Which of 8 crystals of two elements has an elastic constant C12 of 98.3 GPa, within 4.0 GPa? I calculate the elastic constant C12 with r2SCAN in the unnamed code, one candidate at a time. I start from the volume per atom of each candidate, known from earlier calculations:

```
candidate  structure  volume per atom (Å³)
CoSi2       fluorite                12.511
CdP2          I4_122                22.429
IrPb       NiAs type                21.011
RhPb       NiAs type                20.608
NaIn2       P6_3/mmc                26.400
GaN         wurtzite                11.370
InSb        wurtzite                35.218
SnP        rock salt                21.401
```

Within crystals of two elements, the earlier data show that a larger volume per atom usually means a lower elastic constant C12. This guides which crystal I look at next.

I begin the search with CoSi2 and obtain an elastic constant C12 of 158.7 GPa. That is too high, so I turn to a crystal with a larger volume per atom: SnP, whose volume per atom is 21.401 Å³. It gives 40.2 GPa. The result lies below the target. Next I take RhPb, with a smaller volume per atom of 20.608 Å³, and obtain 111.6 GPa. To bring the value down, I go to a crystal with a larger volume per atom: IrPb (21.011 Å³). It gives 110.9 GPa. The search ends without a match. The rule that guided it, together with the results so far, places the wanted volume per atom between 21.011 Å³ and 21.401 Å³, and I have no untried candidate in that interval. Of the crystals I computed, IrPb came closest at 110.9 GPa.